Searching crystals that contain silicon for a given bulk modulus

The task is to find, among 10 crystals that contain silicon, a crystal with a bulk modulus of 186.5 GPa within 5.0 GPa. We use SevenNet-l3i5 in SevenNet and treat the candidates one by one.

Previous calculations provide the volume per atom of all candidates, and the following table summarizes them.

```json
[
  {"candidate": "Ca2SiCO6", "structure": "R32", "volume per atom (Å³)": 13.54},
  {"candidate": "W2SiGeO8", "structure": "Cmm2", "volume per atom (Å³)": 10.57},
  {"candidate": "Ti7NiSi8", "structure": "Pm", "volume per atom (Å³)": 14.59},
  {"candidate": "PdPt2Si3", "structure": "P4mm", "volume per atom (Å³)": 14.79},
  {"candidate": "YGaSi", "structure": "P-62m", "volume per atom (Å³)": 20.10},
  {"candidate": "Co2IrSi6", "structure": "P-3m1", "volume per atom (Å³)": 13.63},
  {"candidate": "SiGeAs2O", "structure": "Cc", "volume per atom (Å³)": 21.00},
  {"candidate": "Zr2TaSi9C12", "structure": "P31m", "volume per atom (Å³)": 11.81},
  {"candidate": "CoNi3Si2Ge2", "structure": "Pm", "volume per atom (Å³)": 12.77},
  {"candidate": "Ru4Si3Ge", "structure": "R3", "volume per atom (Å³)": 13.71}
]
```

The choice of the next candidate follows a trend seen in earlier results for crystals that contain silicon: a larger volume per atom mostly comes with a lower bulk modulus.

1. A first calculation, for Ti7NiSi8, returns 153.7 GPa.
2. Too low a value calls for a smaller volume per atom. With 12.77 Å³, CoNi3Si2Ge2 fits, and its calculation yields 160.2 GPa.
3. This result is too low, so we turn to a crystal with a smaller volume per atom: Zr2TaSi9C12, whose volume per atom is 11.81 Å³. It gives 187.4 GPa.

This is the crystal the search looks for, and the search ends after three runs.